This memo describes a search for the strain along [111] under uniaxial stress at which HfNF (half-Heusler) has a mean nearest-neighbour distance of 2.20 Å, within 0.01 Å. Each run is a calculation with PBE in SIESTA. Calculations can be run only at the following settings: -3.6, -2.4, -1.2 and 0 %.

The search begins at 0 %. The result is 2.25 Å. The value so far is too high. Since stretching a crystal usually moves its atoms apart, the next run moves to -1.2 %, which gives 2.22 Å. Drawing a straight line through the last two results gives about -2.0 % for the target. The closest setting that can be run is -2.4 %. It gives 2.20 Å. That result is close enough to 2.20 Å, and the search stops.